**Tantalum-doped crystals that contain oxygen: screening by maximum gap near the Fermi level**

This entry searches 14 tantalum-doped crystals that contain oxygen for a maximum gap near the Fermi level of 0.84 eV within 0.10 eV. Each candidate is calculated in turn with PBE in VASP. Known change in volume per atom of the candidates, from earlier calculations:

| candidate | crystal structure | defect | change in volume (%) |
|---|---|---|---|
| NbO2 | I4_1/a | Ta-doped, cell of 24 atoms | 0.1 |
| HfSiO4 | I4_1/amd | Ta-doped, cell of 36 atoms | -0.1 |
| BaSn2PbO6 | I-42m | Ta-doped, cell of 30 atoms | 1.6 |
| NbVO5 | Cm | Ta-doped, cell of 28 atoms | -0.5 |
| Hf2TiVO8 | Pm | Ta-doped, cell of 24 atoms | 0.2 |
| ZrGeO4 | Pmn2_1 | Ta-doped, cell of 24 atoms | 0.4 |
| KLiNb2O6 | R3 | Ta-doped, cell of 30 atoms | 0.1 |
| K2NbBiO6 | Fm-3m | Ta-doped, cell of 40 atoms | 0.0 |
| BaTiFe2O6 | R3 | Ta-doped, cell of 40 atoms | 1.9 |
| HfTiO4 | I-4m2 | Ta-doped, cell of 30 atoms | 1.5 |
| TiSiO4 | Cmmm | Ta-doped, cell of 24 atoms | 1.8 |
| W3MoO12 | Pmm2 | Ta-doped, cell of 32 atoms | 0.9 |
| SrZrO3 | cubic perovskite | Ta-doped, cell of 40 atoms | -1.0 |
| MgZnW2O8 | P2 | Ta-doped, cell of 24 atoms | 0.9 |

Among tantalum-doped crystals that contain oxygen, a larger change in volume per atom has mostly gone with a smaller maximum gap near the Fermi level in earlier results. The choice of the next candidate relies on this, within tantalum-doped crystals that contain oxygen only.

A first calculation for Ta-doped BaSn2PbO6 yields 1.49 eV.

Too high: the search moves to a larger change in volume per atom, choosing Ta-doped BaTiFe2O6 (1.9 %). The result is 0.81 eV.

The value lies within the tolerance, so this crystal is the answer to the search.